Which of these 11 crystals that contain titanium has an effective hole mass of 4.5 mₑ, within 0.1 mₑ? To find out, we calculate the effective hole mass candidate by candidate, with GLLB-SC in GPAW. Before these calculations, the structures were relaxed with a different method, PBEsol. Before starting, it helps to recall the minimum direct gap of the candidates, known from earlier calculations:

```
candidate    structure  minimum direct gap (eV)
HfTiO4          Pmc2_1                     5.35
ZrTiS4             I-4                     3.22
Ti4PdPt3Ge4      P-43m                     1.24
ZrTiPb2O6         I4mm                     4.31
TiO2          I4_1/amd                     4.56
TiCu4S4          I-42m                     2.90
TiSi2C3           P3m1                     2.19
TiSi2C3          I-4m2                     1.75
TiGeO3            P4mm                     3.91
TiGe3O8           Immm                     3.86
HfTiO4          I4_1md                     4.68
```

To choose among the candidates, we use a trend seen in earlier results for crystals that contain titanium: those with a larger minimum direct gap mostly show a larger effective hole mass. We start the search with HfTiO4 (I4_1md) and obtain 2.4 mₑ. This is too low, so we turn to a crystal with a larger minimum direct gap: HfTiO4 (Pmc2_1), whose minimum direct gap is 5.35 eV. It gives 4.5 mₑ. This crystal is the one we were looking for, so the search ends here.